# Adjustment of pressure to reach a target Drude plasma energy in Rh (fcc)

The search concerns Rh (fcc) and asks which pressure brings its Drude plasma energy to 10.43 eV, within 0.02 eV. The answer is obtained from LDA calculations in VASP. Calculations are available only at 0, 5, 10 and 15 GPa.

A first calculation at 5 GPa yields 10.60 eV. Since the result exceeds the target and the direction of the dependence is not yet known, a further run follows at 15 GPa. The result there is 10.88 eV.

On a linear estimate from the last two points, the target would be met at about -1.1 GPa. A run at 0 GPa, the nearest setting available, gives 10.44 eV. This is within the tolerance of the target, and the search ends here.